**Searching crystals that contain tin for a crystal with a given effective hole mass**

The search covers 9 crystals that contain tin and stops at one whose effective hole mass is 1.47 mₑ, within 0.07 mₑ. Calculations use MS2 in VASP 6.6.1, one candidate per run. These calculations start from structures relaxed with another method, PBEsol. Earlier calculations provide the band gap for the candidates as follows.

```
candidate	band gap (eV)
Si4SnC5 (I-4)	1.90
GeSn3O8 (C2/m)	1.26
HfTi2SnO8 (P3m1)	4.14
Hf2TiSnO8 (P3m1)	4.10
HfSi2SnO8 (I-4m2)	3.34
SiGe2SnO8 (Immm)	2.30
TiSiSn2O8 (P3m1)	3.41
ZrTiSn2O6 (I4mm)	1.42
SiSnPb2O6 (R-3)	1.77
```

The choice of candidate follows a trend from earlier results for crystals that contain tin: where the band gap is larger, the effective hole mass is mostly larger as well.

The search starts with TiSiSn2O8, which gives 3.17 mₑ. Too high. The next candidate, GeSn3O8, has a smaller band gap of 1.26 eV and gives 1.45 mₑ. With this value inside the tolerance, the crystal is the one sought, and the workflow finishes after two runs.